**Finding the strain along [0001] under uniaxial stress at which Mn2NiCuSb2 (R3m) has a given uniaxial stress**

Find the strain along [0001] under uniaxial stress for which the uniaxial stress of Mn2NiCuSb2 (R3m) equals 1.02 GPa, within 0.20 GPa. The calculations use PBEsol and run in VASP. Only the following settings can be computed: -1.6, -0.8, +0.8 and +1.6 %.

We start at +1.6 %. The result is 2.05 GPa. We have a value that is too high. It is known that more stretching needs more tensile stress. This points to +0.8 % as the next setting. That run gives 1.04 GPa. The result lies within the tolerance. We are done after two runs.